Minimum direct gap across crystals that contain antimony: finding a match to the target

The question is which of 12 crystals that contain antimony has a minimum direct gap of 2.84 eV, within 0.10 eV. The minimum direct gap is calculated for one candidate at a time with PBE in GPAW 26.7.0. For each candidate, the formation energy is known from previous calculations and is shown below.

| candidate | structure | formation energy (eV/atom) |
|---|---|---|
| Li2AgSb | Cmcm | -0.42 |
| Cs2Na2Sb2O5 | Cm | -1.46 |
| Ge2BiSbTeSe4 | Cm | -0.21 |
| BiSbSe3 | Cc | -0.24 |
| Mg3WPb3Sb2O14 | P321 | -1.77 |
| Al3B3Bi2SbAs3 | Cm | 0.12 |
| Cs3BiSbCl9 | P3m1 | -1.52 |
| Al3InSb4 | Pm | -0.15 |
| B2SbN3 | Cm | -0.35 |
| GaBSbP | P3m1 | -0.02 |
| Na4VSbAs4 | I222 | -0.34 |
| Al2InSb2As | Imm2 | -0.23 |

The choice of candidates is guided by earlier results for crystals that contain antimony, in which a higher formation energy has mostly gone together with a smaller minimum direct gap.

The first candidate is GaBSbP, and its minimum direct gap comes out at 0.78 eV. The value falls short, so the next choice is Cs2Na2Sb2O5, whose formation energy of -1.46 eV/atom is lower. Its result is 2.88 eV. This is the one we were after, which ends the search after two runs.